# Identification of a crystal with a target density among crystals of space group P-3m1

Which of the 9 crystals of space group P-3m1 has a density of 7.819 g/cm³? A result within 0.200 g/cm³ is accepted, and the density is obtained for each candidate separately from r2SCAN calculations in VASP 6.6.1.

The search is guided by the mean atomic mass, which is known for each candidate and given in the table below.

| candidate | mean atomic mass (u) |
|---|---|
| Ge2PbTe3 | 122.5 |
| Ba3P2S8 | 56.2 |
| ScTa | 113.0 |
| Ti3NO2 | 31.6 |
| Ti4AlInN2 | 45.2 |
| GdInO3 | 64.0 |
| Ga3Pt2 | 119.9 |
| ZnCd5O6 | 60.3 |
| AlAu2BiO4 | 86.7 |

Earlier results for crystals of space group P-3m1 show that those with a higher mean atomic mass mostly have a higher density. This is used to guide the choice of the next candidate. The search is begun with Ba3P2S8, for which 3.609 g/cm³ is obtained. This is too low, so a crystal with a higher mean atomic mass is taken next: ScTa, whose mean atomic mass is 113.0 u. It gives 9.070 g/cm³. The value lies above the target. A candidate with a lower mean atomic mass is therefore needed, and AlAu2BiO4, with 86.7 u, is calculated, giving 10.306 g/cm³. The rule of thumb is not followed by AlAu2BiO4, whose result lies further from the target. Factors other than the mean atomic mass must therefore play a part, and the search is continued. Since the result exceeds the target, the next candidate should have a lower mean atomic mass. ZnCd5O6 is chosen (60.3 u), and 7.953 g/cm³ is obtained. The search is concluded here, as this crystal gives the required value.